# SiC (R3m): pressure required for a given lattice parameter a

Calculations with SevenNet-l3i5 in SevenNet are used to find the pressure at which the lattice parameter a of SiC (R3m) equals 3.088 Å to within 0.001 Å. Only 0, 1.5, 3 and 6 GPa are available as settings for the runs.

Starting at 0 GPa, the result is 3.096 Å. The result so far is too high, and pressure usually shortens the lattice parameters. On that basis the search continues with 3 GPa, which returns 3.081 Å. A straight line through the last two runs reaches the target at about 1.6 GPa. The nearest available setting, 1.5 GPa, gives 3.088 Å. That meets the target of 3.088 Å within the set tolerance, so no further runs are needed.